I searched 13 crystals that contain sulfur for one with a density of 2.2 g/cm³, allowing 0.2 g/cm³ either way. The density of each candidate came from a separate PBEsol calculation in VASP 6.6.1.

For each candidate, the mean atomic mass is already known, as listed below.

| candidate | mean atomic mass (u) |
|---|---|
| Be3CdSeS3 (R3m) | 39.3 |
| Sr2Au2SeSF2 (P4mm) | 89.8 |
| TlCuS2 (P-4m2) | 83.0 |
| Na3PS4 (P-42_1c) | 28.5 |
| Cd2Sn4Se3S3 (P2/m) | 86.1 |
| Ag3SCl (R3) | 78.2 |
| Na4Mg2SeS3 (P1) | 31.6 |
| Sr2CuS2O (Immm) | 53.2 |
| WMoSn2S8 (Pmm2) | 64.5 |
| Zn4SeS3 (P3m1) | 54.6 |
| BaS (zinc blende) | 84.7 |
| GaInHgS4 (I-4) | 73.3 |
| Nd2TeS2 (P-3m1) | 96.0 |

Earlier results for crystals that contain sulfur show that those with a higher mean atomic mass mostly have a higher density. That gives a sensible way to choose which candidate to try. Starting with Zn4SeS3, the calculated density is 4.5 g/cm³. That is too high, so the next candidate should have a lower mean atomic mass: Na3PS4, with a mean atomic mass of 28.5 u. It gives 2.3 g/cm³. This is close enough to the target of 2.2 g/cm³, so the search ends here, after two runs.